For GaAlP2 (P3m1), the pressure is varied until the minimum direct gap comes to 2.633 eV, within 0.005 eV. The calculations use G0W0@PBE in VASP. The structures used here come from an earlier relaxation with PBEsol. Calculations are limited to 0, 0.5, 1 and 2 GPa.

A first calculation at 1 GPa yields 2.582 eV.

This is below the target. One run does not show which way to go, so a second run is made at 0 GPa. It gives 2.532 eV.

A linear estimate from the last two runs puts the target near 2.02 GPa. The next run is at 2 GPa, the closest setting available, and gives 2.633 eV.

This is within the tolerance, and the search ends after three runs.